### Search for the strain along [0001] under uniaxial stress that yields a specified transverse strain in Cd4Te2SeS (P3m1)

The question addressed here is which strain along [0001] under uniaxial stress yields a transverse strain of -0.62 % for Cd4Te2SeS (P3m1), within 0.06 %. It is answered by optB88-vdW calculations in SIESTA. Runs are possible at -2, -1, +1 and +2 % only, and no other settings were considered.

At +1 %, a value of -0.31 % is obtained.
Because a crystal that is stretched in one direction usually shrinks across it, and the current value is too high, the search was moved to +2 %. There, -0.60 % was obtained.
The result therefore agrees with the target of -0.62 % within the tolerance, so no further runs were made. In total, two runs were required.